### Searching crystals of space group Cm that contain sulfur for a target bulk modulus

Using PET-OMAD-S in UPET 0.3.1, we look through 12 crystals of space group Cm that contain sulfur one by one for a bulk modulus of 64.39 GPa, within 0.60 GPa.

Earlier calculations provide the mean nearest-neighbour distance for every candidate, shown here.

```
candidate      mean nearest-neighbour distance (Å)
CdHg2S3                                      2.532
ZnHgS2                                       2.391
Cu2HgSnTeSeS2                                2.393
Zn4TeSe2S                                    2.400
Zn3CdS4                                      2.344
Zn3Cd3SeS5                                   2.382
Zn6Se5S                                      2.390
Zn3CdSeS3                                    2.363
Ag2HgSnSe3S                                  2.517
Mg2Cd2Se3S                                   2.531
ZnCd4Se3S2                                   2.489
Mg2Zn4Te3S3                                  2.436
```

The choice is guided by earlier results for crystals of space group Cm that contain sulfur, in which candidates with a larger mean nearest-neighbour distance mostly have a lower bulk modulus. The first candidate is CdHg2S3, and its bulk modulus comes out as 59.30 GPa. Too low, then, so we look for a smaller mean nearest-neighbour distance and pick ZnCd4Se3S2 (2.489 Å). The result is 56.31 GPa. Against the rule of thumb, ZnCd4Se3S2 ends up further from the target. The mean nearest-neighbour distance is therefore only part of the picture, and the search continues. Since the value is too low, a crystal with a smaller mean nearest-neighbour distance comes next. That is Zn4TeSe2S, at 2.400 Å, and it yields 60.73 GPa. Since the value is too low, a crystal with a smaller mean nearest-neighbour distance comes next. That is Zn3CdSeS3, at 2.363 Å, and it yields 67.45 GPa. The linear estimate from the last two results is a mean nearest-neighbour distance of about 2.380 Å. The closest remaining candidate is Zn3Cd3SeS5, at 2.382 Å, which gives 64.20 GPa. That matches the target of 64.39 GPa, and the search stops after five runs.